Here we search 9 germanium-doped crystals for a maximum gap near the Fermi level of 1.286 eV, allowing 0.060 eV either way. Every calculation is an r2SCAN run in the unnamed plane-wave code, made for one candidate before moving on. We begin with the distance to the site's neighbours of each candidate, known from previous calculations and set out below.

```
candidate   crystal structure                                                                 defect  mean distance to neighbours (Å)
V2O5                     Pmmn                                             Ge-doped, cell of 28 atoms                           1.8319
Mg2InPN4               Pmn2_1                                             Ge-doped, cell of 64 atoms                           1.8918
Al5In3N8                   Pm                                             Ge-doped, cell of 32 atoms                           1.9142
Ga2InP3                    Cm  Ge-doped, −3.6% biaxial strain in the (11-20) plane, cell of 24 atoms                           2.4422
AlN               zinc blende                                             Ge-doped, cell of 54 atoms                           1.8819
CdCN2                    R-3m                                             Ge-doped, cell of 64 atoms                           1.6728
Ga2AgAsSe2              I-4m2                                             Ge-doped, cell of 30 atoms                           2.5223
Ga3As2P                 I-4m2                                             Ge-doped, cell of 30 atoms                           2.4093
La3Au3Bi4               I-43d                                             Ge-doped, cell of 40 atoms                           2.6596
```

For germanium-doped crystals, earlier results indicate that the maximum gap near the Fermi level is mostly smaller where the distance to the site's neighbours is larger. We let this steer the search.

1. We begin with Ge-doped AlN, and its maximum gap near the Fermi level is found to be 3.864 eV.
2. Too high, so a larger distance to the site's neighbours is wanted. We take Ge-doped La3Au3Bi4 (2.6596 Å), which yields 0.519 eV.
3. From a linear estimate, a distance to the site's neighbours of about 2.4813 Å should hit the target. Of the remaining crystals, Ge-doped Ga2InP3 is closest at 2.4422 Å, and its result is 0.856 eV.
4. Since the value is too low, we choose Ge-doped Ga3As2P, with a smaller distance to the site's neighbours of 2.4093 Å, and obtain 1.302 eV.

This crystal is therefore the one we wanted, found after four runs.